**Pressure required for a target mean nearest-neighbour distance in InAlSb2 (R3m)**

For InAlSb2 (R3m), the pressure giving a mean nearest-neighbour distance of 2.728 Å, within 0.002 Å, is located through PBE calculations in VASP. Calculations can be set up at 0, 0.5, 1, 1.5 and 2 GPa and at no other settings.

A first calculation at 0 GPa yields 2.740 Å. The current value is too high, and pressure usually brings the atoms closer together. The search therefore moves to 0.5 GPa. The result there is 2.729 Å. The result lies within the tolerance, and no further runs are needed.